# Among crystals that contain tellurium, one crystal with the wanted volume per atom

This search covers 12 crystals that contain tellurium. The target is a volume per atom of 22.469 Å³, within 0.400 Å³, calculated with r2SCAN in the unnamed code for one candidate at a time.

The table below gives the known mean atomic mass of every candidate.

| candidate | structure | mean atomic mass (u) |
|---|---|---|
| PdTeSe | P2_13 | 104 |
| MgCdTe2 | Pmc2_1 | 98 |
| Zr2Ge2TeO | P4mm | 79 |
| Ge2Sn2TeO | P4mm | 88 |
| CdCu2PbTeS3 | Cm | 84 |
| ZnCdTe2 | P3m1 | 108 |
| Sc2TeS2 | Immm | 56 |
| AlAgSiTe4 | I-4 | 96 |
| Sn2Pb2TeSe2S | P4/mmm | 121 |
| Zn3Cd2Te3Se2 | Cm | 96 |
| LiTaCu2Te4 | P-42m | 103 |
| GaGeSbTe4 | I-4m2 | 111 |

Among crystals that contain tellurium, a higher mean atomic mass has in earlier results mostly gone with a larger volume per atom. The search makes use of this.

The first candidate is LiTaCu2Te4, whose volume per atom comes out as 29.199 Å³. Since the result is too high, Zr2Ge2TeO is chosen next for its lower mean atomic mass of 79 u. The result is 18.669 Å³. A linear estimate places the target at a mean atomic mass of about 88 u. Among the remaining candidates, Ge2Sn2TeO is nearest with 88 u, and its result is 22.291 Å³. This crystal is the one sought, and the search ends here.